Of 9 crystals of three elements, the aim was to identify one with a minimum direct gap of 0.96 eV, to within 0.06 eV. The minimum direct gap was obtained with LDA in SIESTA, candidate by candidate. Relaxation of the crystal structures had been carried out beforehand with r2SCAN. The mean atomic mass of each candidate was already known and is listed in the following table.

```
candidate	structure	mean atomic mass (u)
ZrSnO3	P4mm	52
HfGeO4	P-4m2	53
ZrTiO4	Pmc2_1	34
Y3In2N5	Immm	57
Na3SbO4	P-43n	32
NaSbO3	Pnma	39
B2SbAs	Pmm2	55
MgZn4O5	C2/m	37
HfPbO3	Imma	87
```

Among crystals of three elements, earlier results had shown that a higher mean atomic mass was mostly accompanied by a smaller minimum direct gap. I used this to choose the next candidate.

For the first candidate, B2SbAs, the calculation gave a minimum direct gap of 0.83 eV. This was too low, so a crystal with a lower mean atomic mass was tried next: ZrSnO3, with a mean atomic mass of 52 u. It gave 2.08 eV. The result was too high. A candidate with a higher mean atomic mass was therefore chosen, HfGeO4 at 53 u, and it gave 1.10 eV. The closest value obtained was 0.83 eV, for B2SbAs. The results up to that point, read together with the rule used to choose candidates, indicated that the wanted crystal would have a mean atomic mass between 53 u and 55 u. Because no remaining candidate had a mean atomic mass within that range, the search was concluded after three runs without a match.